This search covers 12 crystals of space group R3m. The target is a basal-plane lattice thermal conductivity at 300 K of 66.3 W/(m K), with a tolerance of 2.0 W/(m K), and I calculate the candidates singly with PET-OMAD-S in UPET. Earlier calculations already provide the Debye temperature of each candidate. I list these values here.

| candidate | elastic Debye temperature (K) |
|---|---|
| Mg2ZnCd2Te5 | 169.7 |
| Ge11Sn3 | 263.0 |
| Sc3GaInN5 | 609.7 |
| AlGa3InN5 | 559.4 |
| Si3Ge | 470.1 |
| BaTiO3 | 423.3 |
| Ga3In2N5 | 468.1 |
| AlIn4P5 | 312.9 |
| Cd5Se4S | 182.5 |
| Mg2BeCd2Te5 | 178.3 |
| Al5Sb4As | 291.4 |
| AlGa2In2Sb5 | 218.3 |

For crystals of space group R3m, the basal-plane lattice thermal conductivity at 300 K is mostly higher where the Debye temperature is higher, according to earlier results. This guided my choice.

The first calculation, for Mg2ZnCd2Te5, gives 4.6 W/(m K). The value is below the target. I therefore chose Si3Ge, with its higher Debye temperature of 470.1 K, and got 66.1 W/(m K). This is the crystal I was looking for, so the search ends after two runs.